I look among 11 crystals of space group Ima2 for one with a maximum zone-centre phonon frequency without LO shift of 272.46 cm⁻¹, within 20.00 cm⁻¹. Each candidate is calculated separately with SevenNet-0 in SevenNet 0.13.0. The table below lists the volume per atom of each candidate, taken from earlier calculations.

```
candidate   volume per atom (Å³)
WSnSeS3                   23.556
CdSnTeSe                  29.752
PtSnSeS3                  23.972
FeNiB                      8.849
MgSnTeSe                  29.081
Al3InSbAs3                26.486
FeSiGe                    13.409
HgSnTeSe                  29.969
Ca2Sc2O5                  13.973
Al3BSbAs3                 22.084
GeSnSeS3                  23.455
```

In earlier results for crystals of space group Ima2, the volume per atom and the maximum zone-centre phonon frequency without LO shift mostly move in opposite directions: a larger volume per atom usually means a lower maximum zone-centre phonon frequency without LO shift. I let this guide the search. I begin the search with WSnSeS3 and obtain 315.59 cm⁻¹. Since the value is too high, I move to Al3InSbAs3, whose volume per atom is larger at 26.486 Å³. The result is 316.29 cm⁻¹. The rule of thumb fails for Al3InSbAs3, whose result moved away from the target. Clearly volume per atom does not decide everything. I continue. Since the value is too high, I move to MgSnTeSe, whose volume per atom is larger at 29.081 Å³. The result is 272.23 cm⁻¹. That fits 272.46 cm⁻¹ within the tolerance, and the search ends after three runs.